We search 12 crystals of space group Amm2 that contain boron for a Young's modulus of 257.2 GPa, within 4.0 GPa, running SevenNet-l3i5 in SevenNet 0.13.0 for one candidate at a time.

Earlier calculations give the following values of mean nearest-neighbour distance for the candidates:

| candidate | mean nearest-neighbour distance (Å) |
|---|---|
| Fe7NiB4 | 2.114 |
| Ti3VMn4B4 | 2.175 |
| CoNi2B3 | 1.946 |
| Lu2AlGaB8 | 1.971 |
| TiV3Mn4B4 | 2.153 |
| FeCoB2 | 1.986 |
| TaNbB2 | 2.152 |
| RbB3C5 | 1.653 |
| B4SbP3 | 2.011 |
| Fe3OsB8 | 1.868 |
| Fe2CoNi3B6 | 1.948 |
| MnCoB2 | 1.967 |

Earlier results for crystals of space group Amm2 that contain boron show that those with a larger mean nearest-neighbour distance mostly have a higher Young's modulus. We use this to guide the choice. We start with Ti3VMn4B4. Its Young's modulus comes out as 319.8 GPa. The last value is too high. A smaller mean nearest-neighbour distance points to FeCoB2, at 1.986 Å, which gives 255.8 GPa. That matches the target within the tolerance. This crystal is the one we were looking for.